Problem: find a crystal among 9 crystals of three elements with an effective hole mass of 1.1 mₑ, within 0.1 mₑ. Method: calculate the effective hole mass with LDA in Quantum ESPRESSO, candidate by candidate. From earlier calculations we know the band gap of each candidate. These values are collected below.

```
candidate,structure,band gap (eV)
LiMgAs,half-Heusler,1.244
KYS2,R-3m,2.008
LiGaO2,P4/mmm,1.484
AlAgTe2,I-42d,1.076
Al4SbAs3,P-43m,0.645
AlGa4P5,R3m,1.393
AlGaO3,R3c,4.163
RbLaS2,R-3m,2.374
NbAlO4,C2/c,2.641
```

The choice is guided by earlier results for crystals of three elements, in which a larger band gap mostly comes with a larger effective hole mass.

The first candidate is AlGaO3, with an effective hole mass of 1.5 mₑ.

Since the value is too high, we choose NbAlO4, whose band gap is smaller, at 2.641 eV. Its result is 1.1 mₑ.

The search is therefore complete after two runs, and this crystal is the answer.